### Screening crystals that contain bismuth for a target transverse speed of sound

For 13 crystals that contain bismuth I look for a transverse speed of sound of 3.001 km/s, allowing 0.070 km/s. The transverse speed of sound is calculated in UPET with PET-MAD-S 1.6, one candidate after another.

From earlier calculations, the candidates have the mean nearest-neighbour distances shown here.

| candidate | mean nearest-neighbour distance (Å) |
|---|---|
| Ba2Ag2BiAs (P-3m1) | 3.035 |
| Ba2TaBiO6 (Fm-3m) | 2.230 |
| AuPdSn6Bi2 (P2) | 2.848 |
| Ga4BiSb3 (Pmm2) | 2.672 |
| RuBi2 (Pnnm) | 2.724 |
| LiBiF6 (R-3) | 2.012 |
| SrHfBiSb (R3m) | 3.052 |
| GaIn2BiSb2 (Cm) | 2.738 |
| Nb12BiSb3 (Fm-3) | 2.715 |
| InBi (zinc blende) | 2.922 |
| BiSbTe3 (Cc) | 2.897 |
| BiVO4 (Cmmm) | 1.942 |
| GeBiTe2 (P2/m) | 3.124 |

Among crystals that contain bismuth, a larger mean nearest-neighbour distance has mostly gone with a lower transverse speed of sound in earlier results. I let this guide which candidate to try.

A first calculation, for SrHfBiSb, gives a transverse speed of sound of 2.000 km/s.

That is too low, so I turn to a crystal with a smaller mean nearest-neighbour distance: Ba2TaBiO6, whose mean nearest-neighbour distance is 2.230 Å. It gives 2.780 km/s.

A linear estimate from the last two results places the target near a mean nearest-neighbour distance of 1.997 Å. The closest remaining candidate is LiBiF6 (2.012 Å). It gives 2.021 km/s.

The result for LiBiF6 moved away from the target, against the rule of thumb, so mean nearest-neighbour distance is not all that counts. I continue the search. To bring the value up I take BiVO4, whose mean nearest-neighbour distance of 1.942 Å is smaller. It yields 3.063 km/s.

This is the crystal I was looking for.